### Screening crystals that contain zinc for a target band gap

Among 11 crystals that contain zinc, a crystal with a band gap of 2.76 eV, within 0.09 eV, was sought. Candidates were calculated one after another with LDA in GPAW. Relaxation of the crystal structures had been carried out beforehand with HSE06. Each candidate's mean atomic mass was available in advance and is shown in the table below.

```
candidate             mean atomic mass (u)
Zn4SiGeO8 (I-4)                      35.02
ZnCuAgSnSe4 (P1)                     83.92
ZnSiAsP (I2_12_12_1)                 49.84
ZnSnP2 (I-42d)                       61.51
ZnSnPbSe3 (P3m1)                    104.70
ZnCdPbSe3 (P3m1)                    103.65
ZnSiAs2 (I-42d)                      60.83
ZnSiP2 (I-42d)                       38.85
ZnSiN2 (Pna2_1)                      30.37
ZnSiSb2 (I-42d)                      84.25
Zn2SiO4 (I-42d)                      31.83
```

Among crystals that contain zinc, earlier results had shown that a higher mean atomic mass was mostly accompanied by a smaller band gap. I used this to choose the next candidate.

For the first candidate, ZnSiAs2, the calculation gave a band gap of 0.95 eV. Since the result was too low, the next candidate was chosen with a lower mean atomic mass. This was ZnSiN2 (30.37 u), which gave 3.40 eV. From the last two results, a straight line suggested a mean atomic mass of about 38.33 u. Among those left, ZnSiP2 was nearest at 38.85 u, and its result was 1.21 eV. A linear estimate from the last two results put the target near a mean atomic mass of 32.85 u. The closest remaining candidate was Zn2SiO4 (31.83 u), which gave 2.71 eV. This was the crystal that had been sought, and the search ended there.